To find at which strain along [001] under uniaxial stress the uniaxial stress of BaZr2PbO6 (Pmm2) comes to 1.201 GPa, within 0.200 GPa, we ran calculations with MACE-MPA-0 in MACE 0.3.16. The available settings are limited to -1.6, -0.8, +0.8 and +1.6 %, and no runs are possible between or beyond them.

We start at −0.8 %, which gives −1.354 GPa. So far the result is too low. It is known that more stretching needs more tensile stress, and this points to +0.8 % as the next setting. That run gives 1.087 GPa. That is within the accepted range of the target, so the search finishes here.